### Searching among crystals that contain tin for a prescribed mean nearest-neighbour distance

To identify, among 9 crystals that contain tin, a crystal with a mean nearest-neighbour distance of 2.6469 Å to within 0.0500 Å, PBE calculations in VASP are carried out for one candidate after another. For each candidate, the mean atomic mass is available beforehand, as shown below.

| candidate | structure | mean atomic mass (u) |
|---|---|---|
| Si21GeSn2 | Cmm2 | 37 |
| Ge5SnN8 | I-4 | 42 |
| CaSc2SnO6 | R3 | 34 |
| Si3SnO8 | R3m | 28 |
| Cu3SnO | P-4m2 | 65 |
| Cu12Sn3Sb | Pmm2 | 78 |
| NiSnP2O8 | C2/m | 31 |
| MgSnSe2 | P4/mmm | 75 |
| AuSn2SbSe5 | P3m1 | 106 |

In earlier results for crystals that contain tin, the mean atomic masses and mean nearest-neighbour distances have mostly risen together, a higher mean atomic mass usually meaning a larger mean nearest-neighbour distance. The selection follows this pattern.

Starting with Ge5SnN8, one obtains a mean nearest-neighbour distance of 1.8716 Å. Being too low, the result points towards a higher mean atomic mass. The choice falls on Cu12Sn3Sb (78 u), which gives 2.6413 Å. This is the crystal that was looked for, and no further candidates need be examined.